To find the pressure at which AlBN2 (C2/m) has a minimum direct gap of 4.368 eV (within 0.010 eV), I ran a series of HSE06@PBE calculations in GPAW. Structural relaxation was carried out separately, with rev-vdW-DF2, prior to these calculations. No settings other than 0, 1.5, 3 and 4.5 GPa can be used for the runs.

At 0 GPa, the calculation gives 4.397 eV.

An extreme setting was used first, and the value it produced is too high. The remaining options are all on one side, so the next run is at 3 GPa, with the result 4.181 eV.

Since the target is bracketed by 0 GPa and 3 GPa, I tried 1.5 GPa, which lies between them, and obtained 4.371 eV.

This agrees with 4.368 eV within the tolerance, so no further runs are needed.

For reference, interpolation between the calculated points puts the exact value of 4.368 eV at roughly 1.52 GPa.